Value of pressure giving a required lattice parameter c for YGa5Co (P4/mmm)

The lattice parameter c of YGa5Co (P4/mmm) is to reach 6.79 Å, within 0.01 Å, by choice of the pressure. Runs use PBE in the unnamed code. No settings other than 0, 1.5, 3 and 6 GPa are available for runs.

The first run, at 0 GPa, gives 6.83 Å. The value so far is too high. Since pressure usually shortens the lattice parameters, the next run uses 1.5 GPa, which gives 6.80 Å. The result is within the tolerance, and the search stops.